This search looks for the pressure at which the lattice parameter c of CuAg2Sn (P3m1) equals 8.874 Å, to within 0.008 Å. All runs are done with SevenNet-0 in SevenNet. A run can be set up at 0, 2.5, 5 and 7.5 GPa, but not at any other setting.

The search starts at 7.5 GPa. The result is 8.778 Å. So far the result is too low. It is known that pressure usually shortens the lattice parameters. This points to 2.5 GPa as the next setting, which gives 8.875 Å. This is within the tolerance. The search is complete.